# Adjusting pressure to bring CdSnO2 (P4mm) to a target band gap

Target for CdSnO2 (P4mm): a band gap of 0.236 eV, within 0.009 eV. I vary the pressure and calculate each setting with PBE+D3(BJ) in VASP. My calculations are restricted to 1.5, 3, 4.5 and 6 GPa, so the answer has to come from those runs.

The first setting I try is 3 GPa. Result: 0.293 eV. The value is above the target, but one point is not enough to know which way to go. At 4.5 GPa I get 0.236 eV. This is close enough to 0.236 eV, and the search ends.